This memo tracks a search on MgSbF5 (P2_1/c). The biaxial strain in the (010) plane is varied until the minimum direct gap is 4.32 eV within 0.01 eV. All runs use PBE in Quantum ESPRESSO. The run grid is fixed at -0.8, 0, +0.8 and +1.6 %. Points between these settings cannot be run.

Start at -0.8 %. Result: 4.19 eV.

Run one was made at an extreme setting and came out too low. That leaves settings on one side only. 0 % is next, with a result of 4.24 eV.

A linear estimate puts the target near +1.28 %. The run at +1.6 %, the nearest available, gives 4.32 eV.

That meets the target of 4.32 eV within the tolerance. No further runs are needed.